The task is to find the biaxial strain in the (001) plane at which TiPtGe (half-Heusler) has a mean nearest-neighbour distance of 2.5631 Å, to within 0.0009 Å. The calculations use PET-MAD-S 1.6+D3(BJ) in UPET 0.3.1. The runs were limited to -0.8, 0, +0.8 and +1.6 %, and any answer has to be chosen from among these settings.

We begin at +1.6 %, where the calculation gives 2.5759 Å.

The value so far is too high. Since stretching a crystal usually moves its atoms apart, the next setting to try is +0.8 %, which gives 2.5694 Å.

From the last two runs, a linear estimate places the target at roughly +0.02 %. The next run is at 0 %, the closest available setting, and yields 2.5635 Å.

Since this lies within the tolerance, the search is finished.